This search looked among 10 crystals that contain potassium for one with a band gap of 3.271 eV, within 0.080 eV. Candidates were calculated one after another using r2SCAN+rVV10 in VASP. The structures used here had first been relaxed with r2SCAN.

The mean atomic mass of every candidate was already known and is listed below.

| candidate | structure | mean atomic mass (u) |
|---|---|---|
| KLiNb2O6 | R3 | 32.8 |
| KMnCO3F | P-6m2 | 24.7 |
| KLaZrSnO6 | I-4 | 48.4 |
| KInS2 | R-3m | 54.5 |
| K3NbSe4 | R3c | 65.8 |
| K2NbAgS4 | Fddd | 50.9 |
| KLaHfTiO6 | F-43m | 50.0 |
| KLaHf2O6 | P4/mmm | 63.1 |
| K3SbO4 | P-43n | 37.9 |
| K2PbP3 | R-3m | 63.1 |

Candidates were chosen using a trend seen in earlier results for crystals that contain potassium, where a higher mean atomic mass mostly came with a smaller band gap. K3NbSe4 was taken as the first candidate. Its band gap was 2.006 eV. This was too low, so a crystal with a lower mean atomic mass came next: KLaHfTiO6, with a mean atomic mass of 50.0 u. It gave 2.826 eV. A linear estimate from the last two results placed the target near a mean atomic mass of 41.4 u. The closest remaining candidate was K3SbO4, at 37.9 u, which gave 3.223 eV. The value was within the tolerance, so this crystal was taken as the result of the search.